Among 11 crystals of space group Fm-3m that contain nitrogen, we look for one whose lattice parameter a comes to 8.685 Å, with a tolerance of 0.100 Å. We compute the lattice parameter a candidate by candidate, using PBEsol in Quantum ESPRESSO 7.5. Before the search, we collect the known mean atomic mass of every candidate in a table.

```
candidate  mean atomic mass (u)
Ba6In2NF                    109
La6In2CN                    109
Ag6Br3N                      90
TiVCo6N2                     48
Sc6TiAlN8                    29
Cu6Br3N                      63
In6Br3N                      94
Li6Br3N                      30
Cr6Cu2CN                     47
La6AlInN2                   100
Ca6SiGeN2                    37
```

Earlier results show a trend for crystals of space group Fm-3m that contain nitrogen. When their mean atomic mass is higher, their lattice parameter a is mostly larger as well, so I let this guide the choice.

We start with Ca6SiGeN2, whose lattice parameter a comes out at 9.497 Å. With the result above the target, we turn to a lower mean atomic mass. The candidate Sc6TiAlN8 has a mean atomic mass of 29 u and gives 8.774 Å. This matches 8.685 Å within the tolerance, so the search ends here after two runs.